Task: among 9 crystals of the NiAs type that contain tellurium, find one with a density of states near the Fermi level of 0.24 states/eV per atom ± 0.02 states/eV per atom. Each candidate is calculated separately with LDA in CP2K 2026.2.

The candidates and their mean nearest-neighbour distances, as obtained in earlier calculations:

| candidate | mean nearest-neighbour distance (Å) |
|---|---|
| CrTe | 2.760 |
| CoTe | 2.579 |
| TiTe | 2.745 |
| ZnTe | 2.825 |
| ScTe | 2.886 |
| MnTe | 2.783 |
| CdTe | 3.000 |
| ZrTe | 2.886 |
| CuTe | 2.677 |

In earlier results for crystals of the NiAs type that contain tellurium, mean nearest-neighbour distances and densities of states near the Fermi level mostly move in opposite directions: a larger mean nearest-neighbour distance, a lower density of states near the Fermi level. The selection follows this trend. ZrTe comes first and gives 0.42 states/eV per atom. The result is above the target. We move to a larger mean nearest-neighbour distance and take CdTe (3.000 Å), which gives 0.25 states/eV per atom. This crystal matches the target value 0.24 states/eV per atom, so the search stops after two runs.